Among 11 crystals that contain iridium, we look for a density of 7.3 g/cm³, allowing 0.4 g/cm³. Candidates are calculated one after another with MACE-MPA-0 in MACE 0.3.16. We list the known mean atomic mass for each candidate here.

```
candidate    structure  mean atomic mass (u)
TiIrMo2O8         P2/m                  46.7
Ti6CuIr           Pm-3                  67.9
Ni3IrSi8          R-3m                  49.4
Ti2Co3Ir3         R-3m                 106.1
Ta3Ir            Pm-3n                 183.8
VIr             P4/mmm                 121.6
RhIr             P-3m1                 147.6
IrSi             P2_13                 110.2
Ni3IrSi2Ge2         Pm                  71.2
IrO2          I4_1/amd                  74.7
NiIr             Fd-3m                 125.5
```

Earlier results for crystals that contain iridium show that those with a higher mean atomic mass mostly have a higher density, which guides our choice among them.

The first result, for TiIrMo2O8, is 6.7 g/cm³. The result is below the target. Next is Ni3IrSi8, with a higher mean atomic mass of 49.4 u, giving 5.9 g/cm³. The result for Ni3IrSi8 moved away from the target, against the rule of thumb, so the mean atomic mass is not all that counts. We continue the search. Since the value falls short, we try Ni3IrSi2Ge2, whose mean atomic mass is higher at 71.2 u. It gives 8.7 g/cm³. The last two results point, on a straight line, to a mean atomic mass of about 60.3 u. The nearest remaining crystal is Ti6CuIr, with 67.9 u, giving 7.3 g/cm³. That matches the target of 7.3 g/cm³, so this is the crystal sought.